## Searching among films with (110) faces for a prescribed minimum direct gap

This search targets a minimum direct gap of 2.3 eV, within 0.1 eV, among 11 films with (110) faces. Each candidate is calculated separately with HSE06 in the unnamed plane-wave code.

Previous calculations provide the following values of mean nearest-neighbour distance for the candidates:

| candidate | crystal structure | film | mean nearest-neighbour distance (Å) |
|---|---|---|---|
| Sr2SnO4(110) | Cmce | 7.8 Å | 2.101 |
| Bi2SeO6(110) | Ccce | 5.3 Å | 1.853 |
| CuBSe2(110) | I-42d | 9.3 Å | 2.111 |
| LaNbO4(110) | C2/c | 9.8 Å | 1.935 |
| Mg2V2O7(110) | C2/m | 5.0 Å | 1.749 |
| GaAlAs2(110) | I-42d | 10.0 Å | 2.441 |
| Ga2GeTe(110) | I-42d | 8.4 Å | 2.514 |
| Ca2Ge3O8(110) | C2/m | 15.4 Å | 1.887 |
| GaAlSb2(110) | I-42d | 8.7 Å | 2.650 |
| Ba4P2O(110) | Cmce | 9.7 Å | 2.783 |
| ZnBeTe2(110) | I-42d | 8.3 Å | 2.454 |

Prior data on films with (110) faces link a larger mean nearest-neighbour distance with a smaller minimum direct gap in most cases. This relation directs the search. We start with Bi2SeO6(110), which gives 4.4 eV. The result exceeds the target. We turn to GaAlAs2(110), whose mean nearest-neighbour distance is larger at 2.441 Å, and obtain 2.0 eV. Too low: the next candidate needs a smaller mean nearest-neighbour distance. CuBSe2(110), at 2.111 Å, yields 2.3 eV. After three runs, this crystal is identified as the one sought.